**Adjusting strain along [100] under uniaxial stress to reach a chosen uniaxial stress in TiTa (Cmmm)**

The question was at which strain along [100] under uniaxial stress the uniaxial stress of TiTa (Cmmm) came to −1.580 GPa, within 0.200 GPa. This was answered by PBE calculations in VASP. We could run the calculations at -2.4, -1.2, +1.2 and +2.4 %, and at no other settings.

First run at +2.4 %: 1.518 GPa. The value so far was too high. Since more stretching needs more tensile stress, the next run used +1.2 %, on the side this pointed to, and gave 0.818 GPa. A linear estimate placed the target at about −2.9 %. The run was made at −2.4 % instead, as the nearest possible setting, and gave −1.681 GPa. This result was close enough to the target of −1.580 GPa, within the tolerance, and the search was finished.